Adjustment of biaxial strain in the (001) plane to reach a set density for ZrO2 (P2_1/c)

This search determined the biaxial strain in the (001) plane at which the density of ZrO2 (P2_1/c) equalled 6.032 g/cm³ within 0.010 g/cm³, using PBEsol in VASP. At no setting other than -4.5, -3, -1.5 and 0 % was a run possible.

The first run, at 0 %, gave 5.856 g/cm³. The value so far was too low. Since stretching a crystal usually lowers its density, the next run used −1.5 %, which gave 5.943 g/cm³.

From the last two runs, a linear estimate placed the target at roughly −3.0 %. The nearest setting available was −3 %, which gave 6.030 g/cm³. The target of 6.032 g/cm³ was thereby met within the tolerance, and the search ended after three runs.